Which strain along [110] under uniaxial stress gives Ti3NbC4 (P-43m) a uniaxial stress of 2.7 GPa within 0.3 GPa? Calculations with LDA in the unnamed code answer this. No settings other than -2, -1, +1 and +2 % can be run.

The first run, at +1 %, gives 1.3 GPa.
The value so far is too low. Since more stretching needs more tensile stress, the next run uses +2 %, which gives 2.5 GPa.
The tolerance is met, and the search concludes.